The task is to find, among 13 crystals of space group P2/m that contain molybdenum, a crystal with a Debye temperature of 418.49 K, within 10.00 K. Candidates are calculated one at a time with MACE-MPA-0 in MACE 0.3.16. Earlier calculations give the following values of mean nearest-neighbour distance for the candidates.

```
candidate,mean nearest-neighbour distance (Å)
TiMo3N4,2.153
TaW2Mo,2.754
NbMo3,2.751
NbWMo2,2.754
HfMoTe2Se2,2.669
Ti2FeMo,2.577
TiCr2MoN4,2.064
NbMo,2.752
TaNbMo2,2.759
NbCrMo2N4,2.129
TaWMo2,2.755
NiPtMo2,2.700
TaMoAs4,2.597
```

Among crystals of space group P2/m that contain molybdenum, those with a larger mean nearest-neighbour distance have mostly had a lower Debye temperature in earlier results, and the search uses this as a guide.

The first candidate is TaW2Mo, with a calculated Debye temperature of 358.72 K.

Since the value falls short of the target, a crystal with a smaller mean nearest-neighbour distance is chosen next. This is HfMoTe2Se2, at 2.669 Å, which gives 173.96 K.

With HfMoTe2Se2, the result moved away from the target instead of toward it. The mean nearest-neighbour distance evidently does not account for everything, and the search continues. With the result too low, the search turns to a smaller mean nearest-neighbour distance. NbCrMo2N4, with 2.129 Å, gives 674.33 K.

With the result too high, the search turns to a larger mean nearest-neighbour distance. TaMoAs4, with 2.597 Å, gives 391.66 K.

A linear estimate based on the last two results points to a mean nearest-neighbour distance of about 2.553 Å, and Ti2FeMo, the nearest remaining candidate at 2.577 Å, yields 413.42 K.

The result agrees with the target of 418.49 K within the tolerance. The search ends with this crystal.